**Selection of a crystal from crystals that contain carbon by its Young's modulus**

A Young's modulus of 47 GPa, with a tolerance of 8 GPa, is to be found among 9 crystals that contain carbon. Each candidate is calculated separately with PET-MAD-S 1.6 in UPET 0.3.1.

From earlier calculations, formation energy is available for every candidate and is given in the table below.

```
candidate          formation energy (eV/atom)
Ta6CN5 (P2/m)                         −0.9909
Ta3MoC4 (Pm-3m)                       −0.5205
Hf3TiAl2C2 (P3m1)                     −0.7858
ZrTa3C2 (C2/m)                        −0.6877
Si4GeC (Cm)                            0.1940
V4C (Pm-3m)                           −0.1625
InAgB4C4 (P2/m)                        0.2095
Al5AsC3 (P6_3mc)                      −0.1774
TiW2CN2 (P-6m2)                       −0.8594
```

The choice was guided by a trend seen in earlier results for crystals that contain carbon: a higher formation energy mostly comes with a lower Young's modulus.

Starting with Hf3TiAl2C2, a value of 264 GPa is found.

The value is too high. A candidate with a higher formation energy, V4C at −0.1625 eV/atom, was calculated next and yields 49 GPa.

This crystal meets the tolerance and is the one that was looked for.